The question is which biaxial strain in the (001) plane gives NbFePb2O6 (P4/mmm) a maximum atomic spin moment of 3.391 μB, allowing a deviation of 0.005 μB. I answer it with SIESTA 5.4.2, at the PBEsol level. Before these calculations I relaxed the crystal structures with a different method, r2SCAN. I can only run calculations at the following settings: -1.6, -0.8, 0, +0.8 and +1.6 %.

The first run, at +0.8 %, gives 3.441 μB. That is too high, and one run does not show which way to go, so I make a second run at +1.6 %. It gives 3.468 μB. On a straight line through the last two runs the target lies at about −0.68 %, so I go to −0.8 %, the nearest setting on offer. It gives 3.393 μB. This is within the tolerance, so I stop here.